## Strain along [001] under uniaxial stress as a handle on the uniaxial stress of ZrRuP (Pnma)

At which strain along [001] under uniaxial stress does the uniaxial stress of ZrRuP (Pnma) come to −3.06 GPa, within 0.30 GPa? Calculations with r2SCAN in the unnamed plane-wave code answer this. Keep in mind that calculations are possible at -1, -0.5, +0.5 and +1 % only.

A first calculation at +0.5 % yields 1.39 GPa. So far the result is too high, and it is known that more stretching needs more tensile stress. The search therefore continues with −1 % and obtains −2.93 GPa. The target of −3.06 GPa is now met within the tolerance, and the search is complete.